Adjusting the biaxial strain in the (0001) plane to reach a set density in KCu4As2 (R-3m)

At which biaxial strain in the (0001) plane does the density of KCu4As2 (R-3m) come to 5.88 g/cm³, within 0.02 g/cm³? This was determined from PET-OMAD-S calculations performed in UPET 0.3.1. Runs are available at -1.5, 0, +1.5 and +3 % and at no other settings.

An initial calculation at 0 % returned 6.00 g/cm³. The value obtained so far was too high. Since stretching a crystal usually lowers its density, the next run used +1.5 %, which gave 5.88 g/cm³. The result is within the tolerance, and no further runs were needed. In total the search took two runs.